For Al5GaAs6 (Cm), the share of Al replaced by Pb is sought at which the lattice parameter a comes to 15.141 Å, with a tolerance of 0.020 Å. The runs are PBE calculations performed in VASP. The set of settings at which runs are possible is limited to 0, 6.67, 10 and 20 %.

A first calculation at 0 % gives 15.036 Å. The search began at an extreme of the available settings. The value obtained there was too low, which leaves only settings on one side. Of these, 10 % is taken next and gives 15.184 Å. A straight line through the last two runs reaches the target at about 7.1 %. The nearest available setting, 6.67 %, gives 15.130 Å. The result is within the tolerance, so the search is complete after three runs.